# Finding the biaxial strain in the (0001) plane that gives TaSn2Se6 (P-3m1) the wanted mean nearest-neighbour distance

The aim is to locate the biaxial strain in the (0001) plane for which TaSn2Se6 (P-3m1) has a mean nearest-neighbour distance of 2.707 Å, accurate to 0.001 Å, and VASP 6.6.1 calculations at the PBE+D3(BJ) level serve this purpose. Only the settings 0, +1, +2 and +3 % are accessible to the calculations, which restricts the comparison to these points.

Starting at +2 %, one obtains 2.697 Å.

The result so far was too low, and since stretching a crystal usually moves its atoms apart, the next run used +3 %, which gave 2.707 Å. The result is therefore close enough to the target, and the search concluded after two runs.